At which biaxial strain in the (010) plane does the volume per atom of Cs3Rb2KBr3Cl3 (Cmm2) come to 38.066 Å³, within 0.080 Å³? This was determined from PET-OMat-S calculations in UPET. Within this study, runs can be made at 0, +1.2, +2.4 and +3.6 % and at no other setting.

At 0 %, the initial calculation yields 36.540 Å³. At this stage the result was too low. It is known that stretching a crystal usually gives it more volume, so +2.4 % was chosen next, giving 37.544 Å³. Linear estimation from the last two results places the target near +3.6 %, so we ran +3.6 %, which yields 38.062 Å³. The result agrees with the target of 38.066 Å³ within the tolerance, so the search stopped here.